The task is to find, among 10 films with (11-20) faces that contain oxygen, one with an ionisation energy of 5.636 eV, within 0.100 eV. Candidates are calculated one after another with PBEsol in VASP.

Earlier calculations provide the mean nearest-neighbour distance of all candidates, listed here.

```
candidate,crystal structure,film,mean nearest-neighbour distance (Å)
CaSb2O6(11-20),P-31m,5.3 Å,1.9646
MgO(11-20),wurtzite,13.2 Å,1.9480
Al2O3(11-20),R3m,9.1 Å,1.8015
La2LuYO6(11-20),P3m1,3.8 Å,2.1483
MgScGaO4(11-20),R3m,6.6 Å,1.9243
ZrZnO3(11-20),R3c,7.9 Å,1.9705
Y2ScAlO6(11-20),P-6m2,5.3 Å,1.9613
SrZrO2(11-20),R3m,5.5 Å,2.0702
Li2TaSbO6(11-20),R-3,5.2 Å,1.9105
Li2TaNbO6(11-20),R-3,7.7 Å,1.9212
```

We can use a trend from earlier results for films with (11-20) faces that contain oxygen: those with a larger mean nearest-neighbour distance mostly show a lower ionisation energy. The first candidate is La2LuYO6(11-20), and its ionisation energy comes out as 4.464 eV. The result is too low. Going to a smaller mean nearest-neighbour distance leads us to SrZrO2(11-20) (mean nearest-neighbour distance 2.0702 Å), with a result of 2.726 eV. With SrZrO2(11-20), the result moved the wrong way. The rule of thumb is only a rough guide, and the mean nearest-neighbour distance is not all that matters. We carry on. Since the result is below the target, the next candidate should have a smaller mean nearest-neighbour distance. We choose Li2TaSbO6(11-20) (1.9105 Å), which gives 6.678 eV. We next take MgO(11-20), whose mean nearest-neighbour distance of 1.9480 Å is closest to the linear estimate of 1.9526 Å from the last two results. It gives 5.700 eV. With this result inside the tolerance, the search stops here, after four runs.